# Selection of a crystal with a given density from crystals that contain oxygen

A density of 7.74 g/cm³, within 0.20 g/cm³, is looked for among 10 crystals that contain oxygen. Candidates are calculated singly with PBE in the unnamed code.

For each candidate, the mean atomic mass is known beforehand. These values are listed here.

```
candidate,structure,mean atomic mass (u)
Al2P3H3O9,P6_3/m,17.29
VBO3,R-3c,21.95
AlBiO3,I4/mcm,56.79
ScBSO2,Cc,23.96
Ca4Mn2In2O11,P4/mmm,35.57
Mg4As2O9,P-3c1,26.07
ZrSnPb2O6,I4mm,72.03
TiTa2SnO8,I-42m,54.71
Cu2P2O7,C2/m,27.37
Ba3MgNb2O9,P-3m1,51.07
```

For crystals that contain oxygen, earlier results indicate that the density is mostly higher when the mean atomic mass is higher. This trend was applied when selecting candidates. A first calculation for Cu2P2O7 yields 3.87 g/cm³. The value lies below the target, and a candidate with a higher mean atomic mass is taken: AlBiO3 (56.79 u), which gives 8.56 g/cm³. The linear estimate from the last two results is a mean atomic mass of about 51.65 u. The remaining candidate nearest to that is Ba3MgNb2O9, at 51.07 u, and it gave 6.06 g/cm³. Fitting a straight line to the last two results gives a mean atomic mass of about 54.91 u. So TiTa2SnO8 is next, at 54.71 u. Its result is 7.62 g/cm³. With this, the sought crystal is found, and no further candidates were calculated.